For Ga3InO6 (Cm), the pressure is sought at which the band gap equals 1.91 eV, within 0.02 eV. Calculations with PBE, carried out in Quantum ESPRESSO, provide the answer. Calculations can be performed only at the following settings: 0, 2.5, 5 and 7.5 GPa.

The initial run is made at 0 GPa. It gives 1.70 eV.

The first run used a setting at one end of the available range, and its result was too low. Only settings on one side therefore remain, and the next run uses 2.5 GPa, which gives 1.81 eV.

Drawing a straight line through the two most recent results, one expects the target at roughly 4.8 GPa. At 5 GPa, the nearest setting to this, the value is 1.90 eV.

This result agrees with the target of 1.91 eV within the tolerance, and the search ends after three runs.

A complete list of the runs, arranged in the order in which they were made, is given below.

| pressure (GPa) | band gap (eV) |
|---|---|
| 0 | 1.70 |
| 2.5 | 1.81 |
| 5 | 1.90 |